Search over pressure for a chosen lattice parameter a of MgF2 (Pa-3)

Using SevenNet-0 in SevenNet 0.13.0, I searched for the pressure at which MgF2 (Pa-3) has a lattice parameter a of 4.8515 Å, to within 0.0100 Å. The available runs cover 0, 5, 10 and 20 GPa and nothing in between.

Starting at 0 GPa, I obtain 4.9969 Å. At this point the value was too high, and it is known that pressure usually shortens the lattice parameters. Following that, I tried 5 GPa, which gave 4.9127 Å.

A straight line through the last two runs reaches the target at about 8.6 GPa. The nearest setting available is 10 GPa, which gives 4.8531 Å. That is close enough, so no further runs were needed.